## Searching crystals that contain zinc for a crystal with a wanted minimum direct gap

We search 9 crystals that contain zinc for one with a minimum direct gap of 2.029 eV (to within 0.040 eV), calculating candidates one by one with SCAN in VASP. Before the calculations, the structures were relaxed using PBEsol.

We list the known mean atomic mass for each candidate here.

| candidate | structure | mean atomic mass (u) |
|---|---|---|
| MgZn7Te8 | Pm | 94 |
| Zn4TeSe3 | Cm | 78 |
| Mg4ZnO5 | C2/m | 24 |
| MgZn3Te4 | Cm | 91 |
| ZnCd2Hg2Te5 | Imm2 | 133 |
| MgZnAl4Te8 | F-43m | 87 |
| Zn3Se2S | Imm2 | 64 |
| Zn2GaCuS4 | I-42m | 49 |
| Mg2Zn3O5 | I-4m2 | 32 |

Since earlier results for crystals that contain zinc mostly pair a higher mean atomic mass with a smaller minimum direct gap, we choose candidates accordingly.

1. MgZn7Te8 comes first, and its minimum direct gap is 1.696 eV.
2. The value is too low, and MgZnAl4Te8, having a lower mean atomic mass of 87 u, is therefore examined. It gives 1.119 eV.
3. The result for MgZnAl4Te8 breaks the rule of thumb, a reminder that the mean atomic mass is not the only factor. The search continues. Since the value falls short, we try Zn3Se2S, whose mean atomic mass is lower at 64 u. It gives 2.044 eV.

With this result the crystal meets the target of 2.029 eV, and we stop after three runs.